At which pressure does the change in volume per atom of Ce4Cu2AuPd (Pmmm) come to -3.7 %, within 0.3 %? The search answers this with PBE calculations in VASP 6.6.1. Calculations are available only at 1, 2, 3 and 4 GPa.

At 1 GPa, the first run gives -1.6 %.

A value that is too high came from the first run. That run used a setting at the end of the range. The remaining candidates all lie on one side. 3 GPa comes next. The result is -4.3 %.

The target lies between the results at 1 GPa and 3 GPa. The next run is at 2 GPa, between the two. It gives -3.0 %.

Between 2 GPa and 3 GPa there is no further setting. Their results enclose the target of -3.7 %. Neither lies within the tolerance. 3 GPa is closest, with -4.3 %. The target would be reached at about 2.5 GPa on a straight line.